For Sb2S3 (single layer), the biaxial strain in its plane is sought at which the minimum direct gap equals 1.254 eV to within 0.009 eV. The runs use PBEsol in FLEUR MaX-R8.1. The crystal structures had been relaxed beforehand with PBE. Calculations can be done at 0, +0.8, +1.6 and +2.4 % and at no other setting.

The first value, obtained at 0 %, is 1.426 eV. A value that is too high at the outermost setting leaves a single direction open. The search therefore continues with +1.6 % and obtains 1.310 eV. A straight line through the two latest results crosses the target near +2.37 %. The closest available setting is +2.4 %, and it yields 1.248 eV. This agrees with 1.254 eV to within the tolerance, and the search is complete.